At which biaxial strain in the (001) plane does the mean nearest-neighbour distance of VCo2NiSi2 (Pmc2_1) come to 2.3146 Å, within 0.0010 Å? We determine this with PBE in VASP. Only the settings 0, +0.8, +1.6 and +2.4 % are open to calculation.

The first run, at 0 %, gives 2.3021 Å. So far the result is too low, and stretching a crystal usually moves its atoms apart. The search therefore continues with +1.6 % and obtains 2.3182 Å. The target falls between the results for 0 % and +1.6 %. We calculate at +0.8 %, which lies in that interval, and obtain 2.3108 Å. Since +0.8 % and +1.6 % are adjacent settings whose results lie on either side of 2.3146 Å, and neither lies within the tolerance, the search stops here. It reports +1.6 % as the closest, with 2.3182 Å, and estimates from a straight line that the target corresponds to about +1.21 %.

All runs discussed above appear below, listed in the order in which they ran.

```
strain (%),mean nearest-neighbour distance (Å)
0,2.3021
1.6,2.3182
0.8,2.3108
```